Among 12 crystals of space group P-4m2, I searched for a Young's modulus of 53.71 GPa within 7.00 GPa, running PET-OMat-S+D3(BJ) in UPET for one candidate at a time.

Earlier calculations give the following volumes per atom for the candidates:

```
candidate   volume per atom (Å³)
Zn2SeS                      21.0
Cd2TeS                      29.7
InAlSb2                     31.9
InAlN2                      12.8
ZrTiCo2Bi2                  18.6
ZrTiCo2As2                  15.1
CuInS2                      20.9
ZnHgI4                      37.8
CsRbMgSe2                   34.6
Ga3InSb4                    30.3
AlGaIn2Sb4                  31.9
Al3CuP2Se2                  20.7
```

For crystals of space group P-4m2, previous results show a trend: larger volume per atom, mostly lower Young's modulus. The choice of candidates follows it.

First candidate: Ga3InSb4, with a Young's modulus of 64.39 GPa.

Too high. Moving to a larger volume per atom, I ran AlGaIn2Sb4 (volume per atom 31.9 Å³) and got 55.09 GPa.

This crystal meets the target within the tolerance. Total: two runs.